# Screening of crystals that contain zinc by band gap

Target for this search: a band gap of 0.40 eV, within 0.08 eV, among 11 crystals that contain zinc. The candidates are calculated one by one with LDA in GPAW. Structural relaxation was carried out separately, with PBE, before the present calculations. As a guide, the mean atomic mass of each candidate is tabulated below.

| candidate | mean atomic mass (u) |
|---|---|
| MgZn2CdO4 (Amm2) | 41 |
| ZnInNiP (P3m1) | 67 |
| ZnBe3O4 (Amm2) | 20 |
| MgZn2O3 (Cmc2_1) | 34 |
| MgZnCd2O4 (P3m1) | 47 |
| Zn4Hg4Te3SeS4 (P3m1) | 103 |
| HgZnTe2 (R3m) | 130 |
| MgZnGe2O4 (Pm) | 37 |
| LiZnC12 (P6/mmm) | 15 |
| V2ZnSe4 (spinel) | 69 |
| Zn3Cd5SeS7 (P3m1) | 66 |

In earlier work on crystals that contain zinc, crystals with a higher mean atomic mass have mostly shown a smaller band gap. The next candidate is chosen with this in mind.

Starting with MgZn2CdO4, the result was 0.64 eV.

The result exceeds the target. The next candidate is therefore Zn3Cd5SeS7, whose mean atomic mass is higher at 66 u. Its result was 0.43 eV.

This identifies the crystal in question, and no further candidates were examined.